The search covers 12 crystals of space group C2. The goal is a band gap within 0.200 eV of 3.349 eV, computed with rSCAN in VASP 6.6.1 for one candidate after another. Known values of mean atomic mass for all candidates:

<table>
<tr><th>candidate</th><th>mean atomic mass (u)</th></tr>
<tr><td>SnSiO4</td><td>35.1</td></tr>
<tr><td>Ge2SnO6</td><td>40.0</td></tr>
<tr><td>SiGeO4</td><td>27.5</td></tr>
<tr><td>HfSi3Ge2N8</td><td>37.1</td></tr>
<tr><td>TaNb3N4</td><td>64.5</td></tr>
<tr><td>NbMoCN</td><td>53.7</td></tr>
<tr><td>Si3Ge2SnN8</td><td>32.9</td></tr>
<tr><td>Ta3NbN4</td><td>86.5</td></tr>
<tr><td>Hf2SnO6</td><td>63.5</td></tr>
<tr><td>SiO2</td><td>20.0</td></tr>
<tr><td>ZrSi3Ge2N8</td><td>30.9</td></tr>
<tr><td>Si2SnO6</td><td>30.1</td></tr>
</table>

In earlier results on crystals of space group C2, the band gap was mostly smaller for those with a higher mean atomic mass. This trend guides the choice.

We begin with TaNb3N4. Its band gap comes out as 0.523 eV.

The last result is below the target, so SnSiO4 follows, whose mean atomic mass of 35.1 u is lower. It yields 3.206 eV.

That matches the target of 3.349 eV, and the search among the crystals stops here.